# Finding the biaxial strain in the (001) plane that gives NbN (I4_1md) the wanted minimum direct gap

The question for this entry: at which biaxial strain in the (001) plane does the minimum direct gap of NbN (I4_1md) reach 1.007 eV, within 0.020 eV? We answer it with TASK calculations in VASP 6.6.1. Keep in mind that the geometries were taken from an r2SCAN relaxation done beforehand. Runs are possible only at -2.4, -1.2, 0, +1.2 and +2.4 %.

A first calculation at 0 % yields 0.956 eV. Too low, but one point says nothing about the direction. A second run at -1.2 % gives 1.068 eV. The search ends without a match. The target of 1.007 eV lies between the results for -1.2 % and 0 %, which are neighbouring settings, but neither result is within the tolerance. The closer one is 0 %, with 0.956 eV. A straight line between the two results reaches the target at about -0.5 %.